## Search among crystals that contain bismuth for a target mean nearest-neighbour distance

Which of 15 crystals that contain bismuth has a mean nearest-neighbour distance of 2.8257 Å, within 0.0400 Å? The mean nearest-neighbour distance is calculated with PET-OMat-S in UPET, one candidate at a time.

Below, the known mean atomic mass is given for each candidate.

```
candidate   structure  mean atomic mass (u)
PtBi        NiAs type                 202.0
AlGaBiP          P3m1                  84.2
SmBiTe         P4/nmm                 162.3
GaCu6Bi          Pmm2                  82.5
YCr2BiO6           R3                  49.8
NaBiTe2          R-3m                 121.8
Li2AgBi         F-43m                  82.7
Ag3BiTe4         C2/m                 130.4
B3BiSbAs         P3m1                  73.0
GeBi2Te2S2      I-4m2                 115.7
BaSrLi2Bi2      P-3m1                 109.5
GeBiSbTe4        C2/m                 130.5
Cs3KAg2Bi2         Pm                 133.9
Pb2BiAsS6        C2/m                  89.1
LaBi2            Cmce                 185.6
```

The choice is guided by earlier results for crystals that contain bismuth: those with a higher mean atomic mass mostly have a larger mean nearest-neighbour distance.

For the first candidate, YCr2BiO6, the result is 2.1051 Å.

Since the result is too low, GeBiSbTe4 is chosen for its higher mean atomic mass (130.5 u). It gives 2.9556 Å.

From a linear estimate through the last two results, the target lies near a mean atomic mass of 118.2 u. The closest remaining candidate is GeBi2Te2S2, at 115.7 u, giving 2.8489 Å.

With the target of 2.8257 Å met within the tolerance, this crystal is the one that was looked for.